Out of 11 silver-doped crystals, which one has a substitution energy of 2.080 eV (within 0.090 eV)? To find out, we calculated the substitution energy for the candidates one after the other, using MACE-MPA-0 in MACE.

The table below lists the distance to the site's neighbours of each candidate, taken from earlier calculations.

| candidate | crystal structure | defect | mean distance to neighbours (Å) |
|---|---|---|---|
| PtIr3 | Cmmm | Ag-doped, cell of 32 atoms | 2.7519 |
| Zn2Cd2HgS5 | R3m | Ag-doped, cell of 40 atoms | 2.5645 |
| Li3FeN2 | Ibam | Ag-doped, cell of 24 atoms | 2.4228 |
| Mg2Cd4SeS5 | P3m1 | Ag-doped, cell of 36 atoms | 2.6155 |
| MgS | P6_3mc | Ag-doped, cell of 32 atoms | 2.5623 |
| SiO2 | P4_2/mnm | Ag-doped, cell of 24 atoms | 2.0062 |
| Rh | fcc | Ag-doped, cell of 27 atoms | 2.7515 |
| TiPt3 | Cu3Au type | Ag-doped, cell of 32 atoms | 2.8042 |
| Pd2Si | antifluorite | Ag-doped, cell of 24 atoms | 2.5563 |
| MnSe | NiAs type | Ag-doped, cell of 36 atoms | 2.8196 |
| ZnNiSb | half-Heusler | Ag-doped, cell of 24 atoms | 2.7534 |

To pick candidates, we used a trend from earlier results for silver-doped crystals. There, a larger distance to the site's neighbours mostly comes with a lower substitution energy.

1. First we calculated Ag-doped MnSe: 0.198 eV.
2. This is too low, so next we tried a crystal with a smaller distance to the site's neighbours: Ag-doped Zn2Cd2HgS5, whose distance to the site's neighbours is 2.5645 Å. It gives 1.525 eV.
3. A linear estimate based on the last two results gives a distance to the site's neighbours of about 2.4578 Å. Of the remaining crystals, Ag-doped Li3FeN2 is closest at 2.4228 Å, and its result is 2.703 eV.
4. Drawing a straight line through the two latest results, we expect the target near a distance to the site's neighbours of 2.4977 Å. The closest remaining candidate is Ag-doped Pd2Si at 2.5563 Å, which gives 1.552 eV.

We made four runs in total and did not find the crystal we were after. From what we have seen so far, and following the rule that guided the search, its distance to the site's neighbours should be somewhere between 2.4228 Å and 2.5563 Å. Unfortunately, no candidate we have not tried yet lies between those two values. The best we managed was 1.552 eV, for Ag-doped Pd2Si.